The question here is at which biaxial strain in the (001) plane the in-plane stress of Cd2SeSO8 (Amm2) reaches 1.992 GPa, within 0.200 GPa. We answer it with PBE+D3(BJ) calculations in CP2K. Runs can be done at -1.6, -0.8, +0.8 and +1.6 %, but not at any setting in between or beyond.

We start at −1.6 % and get −2.288 GPa. The current result is too low. Given that more stretching needs more tensile stress, the setting −0.8 % is the sensible next step, and it yields −1.104 GPa. A linear estimate from the last two runs points to about +1.29 %. We use +1.6 %, the nearest setting we can run, and obtain 1.948 GPa. That meets the target of 1.992 GPa. The search is complete after three runs.